For CuIrMo2 (Pmm2), the pressure is sought at which the volume per atom equals 13.84 Å³ to within 0.02 Å³. The volume per atom is calculated with PET-OMAD-S using UPET. The accessible settings are limited to 0, 2, 4, 6 and 8 GPa, and the answer is therefore confined to these values.

Starting at 0 GPa, the calculation yielded 14.00 Å³. The present result is too high, and because pressure lowers the volume per atom, the appropriate side of the range is clear. The next run, at 4 GPa, returned 13.80 Å³. The target is enclosed by the runs at 0 GPa and 4 GPa. A run at 2 GPa, which lies between them, gave 13.89 Å³. No available setting gives a result within the tolerance. The two settings on either side of the target of 13.84 Å³ are 2 GPa and 4 GPa, and the closer of them is 4 GPa, which gave 13.80 Å³. Linear interpolation between their results indicates a setting of about 3.1 GPa.